Task: find the pressure at which Ta2NbAsO10 (Pm) has a lattice parameter b of 3.73 Å, give or take 0.01 Å. Each run uses PBE in the unnamed plane-wave code. Only a fixed set of settings is allowed: 0, 5, 10, 15 and 20 GPa.

We start at 0 GPa. The result is 3.80 Å. The result so far is too high. Physics gives a guide here: pressure usually shortens the lattice parameters. Following it, we choose 5 GPa and obtain 3.76 Å. A straight line through the last two runs reaches the target at about 8.7 GPa. The nearest setting available is 10 GPa. It gives 3.73 Å. This meets the target of 3.73 Å. We stop here.